## Selecting among crystals that contain tungsten by maximum zone-centre phonon frequency without LO shift

To find which of 11 crystals that contain tungsten reaches a maximum zone-centre phonon frequency without LO shift of 197.9 cm⁻¹ within 20.0 cm⁻¹, the candidates are calculated one after another with SevenNet at the SevenNet-l3i5 level. Listed below is the known mean atomic mass of each candidate crystal.

| candidate | structure | mean atomic mass (u) |
|---|---|---|
| Mg3Zn3W2N8 | Pm | 47 |
| Ta2CrWP4 | P3m1 | 90 |
| Nb3Al2W3C4 | P3m1 | 78 |
| TaWGe | I4mm | 146 |
| Co12W | Im-3 | 69 |
| WMoN2 | P-6 | 77 |
| Nb2WMo3 | Cmm2 | 110 |
| ZrWC | P3m1 | 96 |
| CrWMoN3 | R32 | 62 |
| WMo3 | P2/m | 118 |
| W3Si5Ge | Fmm2 | 85 |

The choice of candidates was guided by earlier results for crystals that contain tungsten, in which a higher mean atomic mass is mostly accompanied by a lower maximum zone-centre phonon frequency without LO shift.

1. Calculated first, Nb2WMo3 has a maximum zone-centre phonon frequency without LO shift of 220.9 cm⁻¹.
2. As the result exceeds the target, the search turns to a crystal with a higher mean atomic mass, namely WMo3 (118 u), and obtains 212.5 cm⁻¹.

The crystal thus satisfies the requirement, and the search concluded after two runs.